**Setting the strain normal to the plane of V6PdPt (Pm-3) by varying the biaxial strain in the (001) plane**

For V6PdPt (Pm-3), the biaxial strain in the (001) plane giving a strain normal to the plane of 1.2 % (within 0.1 %) is determined by a series of MACE-MPA-0 runs in MACE. Calculations are available for -1.5, -0.75, +0.75 and +1.5 % only.

The first calculation, at +1.5 %, results in -1.2 %. The result is too low, and a crystal that is stretched in a plane usually gets thinner across it. The next setting is therefore -0.75 %, for which 0.6 % is obtained.

From the last two runs, a straight line suggests about -1.50 %. The closest setting available is -1.5 %, which yields 1.3 %. The target of 1.2 % is met within the tolerance, and the search is stopped.